## Tuning the strain along [110] under uniaxial stress to reach a chosen transverse strain in GaN (zinc blende)

Take GaN (zinc blende). We change its strain along [110] under uniaxial stress until the transverse strain is 0.415 %, within 0.050 %. The calculations are LDA, done in GPAW. There are runs at -1.6, -0.8, +0.8 and +1.6 %. Those are the only settings we can use.

At -0.8 %, the first run gives 0.224 %.

The value came out too low. What we know is that a crystal that is stretched in one direction usually shrinks across it. So -1.6 % is the sensible next step. It gives 0.446 %.

That result falls inside the tolerance. The search ends here, with two runs in total.

For exactly 0.415 %, interpolation between the runs points to about -1.488 %.